The question here is which of 8 crystals of space group R3 has a shear modulus of 62.70 GPa, within 3.00 GPa. The shear modulus is calculated one candidate at a time with MACE-MPA-0 in MACE 0.3.16. The following table shows the volume per atom of the candidates, which is known from earlier calculations.

| candidate | volume per atom (Å³) |
|---|---|
| Li2TaAsO6 | 10.0 |
| Al8AsP7 | 19.6 |
| Li4TaNb2BiO12 | 11.4 |
| Zn2Cd2GeSn3O12 | 12.3 |
| HfTiAlCuO6 | 10.6 |
| VAlNi2O6 | 9.7 |
| AlCo4Ge3 | 12.3 |
| Pd4Te7Se | 24.5 |

For crystals of space group R3, previous calculations suggest that a larger volume per atom usually goes together with a smaller value of the shear modulus. The search made use of this trend.

The search starts with Al8AsP7, which gives 39.81 GPa. This is too low, so the next candidate has a smaller volume per atom: Zn2Cd2GeSn3O12, with 12.3 Å³. It gives 24.48 GPa. Here the rule of thumb fails, because the result for Zn2Cd2GeSn3O12 moved away from the target. The volume per atom alone does not decide the outcome, so the search continues. Since the result is below the target, a crystal with a smaller volume per atom is chosen next. This is VAlNi2O6, whose volume per atom is 9.7 Å³, and it gives 82.51 GPa. A linear estimate points to a volume per atom of about 10.6 Å³. Among the remaining crystals, HfTiAlCuO6 is closest (10.6 Å³). For it, 65.23 GPa is found. Since this lies within the tolerance, this crystal is the one being searched for.